# Searching crystals of three elements for a target maximum atomic spin moment

The aim is to find, among 12 crystals of three elements, a crystal with a maximum atomic spin moment of 4.14 μB, accepted within 0.20 μB. Each candidate is calculated separately with PBE+U, using VASP.

Before the search begins, the volume per atom of each candidate is taken from earlier calculations and listed in the table that follows.

```
candidate           volume per atom (Å³)
V2SnO5 (Cmc2_1)                     11.4
Eu3Zn5Fe (R-3)                      22.7
EuFe10Mo2 (Immm)                    13.5
YV2O6 (C2)                          11.7
Lu4Mn3O10 (I4/mmm)                  11.9
NiCu5F8 (R-3m)                      13.0
EuLu2O4 (Pnma)                      14.0
EuFe10Os2 (Immm)                    13.4
Ni3SbO6 (R3)                        10.6
CrCo5O8 (R-3m)                       9.9
EuTlCo (Pnma)                       23.6
Li5V8O16 (P-1)                      10.5
```

The choice of candidates is guided by earlier results for crystals of three elements: there, a larger volume per atom mostly comes with a larger maximum atomic spin moment.

The first calculation is for EuFe10Mo2. Its maximum atomic spin moment comes out as 6.70 μB.

The last result exceeds the target, so CrCo5O8 is calculated next, with a smaller volume per atom of 9.9 Å³. It gives 2.90 μB.

By a straight line through the two latest results, the target lies near a volume per atom of 11.1 Å³. So next is V2SnO5, at 11.4 Å³: 1.87 μB.

The value for V2SnO5 went in the wrong direction, despite what the volume per atom suggested. The volume per atom alone does not fix the result, so the search carries on. To bring the value up, the next candidate should have a larger volume per atom. The choice is EuFe10Os2, at 13.4 Å³, which gives 6.69 μB.

The last two results, joined by a straight line, meet the target at a volume per atom of about 12.3 Å³. Of the remaining crystals, Lu4Mn3O10 (11.9 Å³) is closest. It gives 4.10 μB.

That meets the target of 4.14 μB within the tolerance, and the search stops after five runs.